## Adjusting share of Mo replaced by Ta to reach a chosen volume per atom in Mo (bcc)

Question: at which share of Mo replaced by Ta does the volume per atom of Mo (bcc) reach 14.986 Å³, within 0.100 Å³? Calculations with LDA in GPAW are used to find out. Runs can be done only at 0, 37.5, 50, 75 and 100 %.

Run 1, at 100 %, yields 17.194 Å³.

Too high on the first run, which already used an extreme setting. The remaining choices all lie on one side. Trying 75 %: 16.547 Å³.

Straight-line estimate: 15 %. The run at 0 %, nearest to it, yields 14.983 Å³.

This meets the target of 14.986 Å³. Search ends.